The task: find the shear strain between [11-20] and [1-100] at which Al2GaN3 (P3m1) has a minimum direct gap of 2.89 eV, within 0.01 eV. We calculate with PBEsol in VASP. Here the calculation accepts only a few settings, namely 0, +1.5, +3 and +4.5 %.

We begin at 0 %, which gives 2.95 eV. Our first choice is the setting at one end of the range, and the result is too high. Only one side is left to search. We continue with +3 %, which gives 2.84 eV. We fit a straight line to the last two runs and read off about +1.6 %. The run at +1.5 %, nearest to that, gives 2.90 eV. The result matches 2.89 eV within the tolerance, which ends the search.